Using AM05 in SIESTA 5.4.2, we calculate the Debye temperature of 10 crystals that contain gallium one by one until one comes within 8 K of 231 K. The table below lists the mean nearest-neighbour distance for each candidate, as found in earlier calculations.

| candidate | mean nearest-neighbour distance (Å) |
|---|---|
| LiGa (Fd-3m) | 2.679 |
| Ga2InSb3 (Imm2) | 2.691 |
| Mg2GaAgTe4 (I-42m) | 2.703 |
| GaAlSb2 (R3m) | 2.670 |
| GaAs (wurtzite) | 2.467 |
| GaSb (wurtzite) | 2.665 |
| NaGa2AgTe4 (I-4) | 2.714 |
| Ga2CdS4 (I-4) | 2.341 |
| GaBN2 (P-4m2) | 1.708 |
| GaCu6Sb (Pmm2) | 2.565 |

Among crystals that contain gallium, a larger mean nearest-neighbour distance has mostly gone together with a lower Debye temperature in earlier results, which helps guide the choice here.

1. Starting with LiGa, we get 375 K.
2. To bring the value down, we choose a crystal with a larger mean nearest-neighbour distance, namely NaGa2AgTe4 (2.714 Å). The result is 149 K.
3. Too low, so the next candidate should have a smaller mean nearest-neighbour distance. We take Ga2InSb3 (2.691 Å) and get 236 K.

So this crystal matches within the tolerance, and the search stops here.